**Selecting from crystals that contain zinc by formation energy**

We search among 9 crystals that contain zinc for one with a formation energy of 0.104 eV/atom within 0.020 eV/atom, computing one candidate after the other with PET-OMAD-S in UPET 0.3.1. Earlier calculations supply the mean nearest-neighbour distance for all candidates. We list them in the table below.

```
candidate,structure,mean nearest-neighbour distance (Å)
Mg3Zn2CdSe3S3,P31m,2.4122
ZnCd4Te3Se2,Imm2,2.6773
Mg2ZnHgTe4,Cm,2.7153
Li4ZnCd3As4,P-43m,2.6295
ScZn2,I4/mmm,2.7012
ZnSn3,P6_3/mmc,3.1745
ZnAl2Te4,P-42m,2.6418
Zn2Cd2SeS3,P3m1,2.4065
ZnCd2SeS2,I-4m2,2.4546
```

Among crystals that contain zinc, a larger mean nearest-neighbour distance mostly goes with a higher formation energy, according to earlier results. This guides our choice of candidates.

First we compute ZnCd2SeS2 and find a formation energy of -0.650 eV/atom. The value lies below the target, so the next candidate has a larger mean nearest-neighbour distance: ZnSn3 at 3.1745 Å, giving 0.101 eV/atom. With this the target 0.104 eV/atom is reached, and this crystal is our answer. The search uses two runs.